### Selection of a crystal with a target transverse speed of sound from crystals of space group P6/mmm

The question is which of 13 crystals of space group P6/mmm has a transverse speed of sound of 2.404 km/s, within 0.200 km/s. Candidates were calculated one after another with PET-OMAD-S using UPET. Values of the mean nearest-neighbour distance, obtained in earlier calculations, are available for all candidates and are listed below.

```
candidate	mean nearest-neighbour distance (Å)
NaHg2	3.00
CdCu5	2.48
HfB2	2.04
TaB2	2.00
CaPt5	2.73
ZnBe5	2.19
LuYCo6B4	2.18
WO3	1.90
VB2	1.91
NaZn2	2.74
ZrHfBe10	2.23
Ti	2.67
MgSc3B8	2.03
```

The selection was guided by earlier results for crystals of space group P6/mmm, in which a larger mean nearest-neighbour distance is mostly accompanied by a lower transverse speed of sound.

A value of 3.830 km/s was obtained for the first candidate, TaB2. As the value exceeded the target, ZrHfBe10, whose mean nearest-neighbour distance is larger at 2.23 Å, was calculated next and gave 4.542 km/s. The result for ZrHfBe10 moved away from the target, contrary to the rule of thumb, so the mean nearest-neighbour distance does not alone determine the outcome. The search was continued. A crystal with a larger mean nearest-neighbour distance was needed after this high value, and Ti, at 2.67 Å, was calculated, giving 3.270 km/s. According to a linear estimate, a mean nearest-neighbour distance of about 2.97 Å is required. The nearest candidate left is NaHg2, at 3.00 Å, which gave 1.085 km/s. Drawing a straight line through the last two results gives a mean nearest-neighbour distance of about 2.80 Å. Calculation of NaZn2, the nearest remaining candidate at 2.74 Å, yielded 2.039 km/s. The two most recent results, joined by a straight line, point to a mean nearest-neighbour distance of roughly 2.64 Å. CaPt5, with 2.73 Å, is the nearest remaining candidate, and its calculation gave 2.321 km/s. Since the result corresponds to the target of 2.404 km/s, this crystal was taken as the one sought.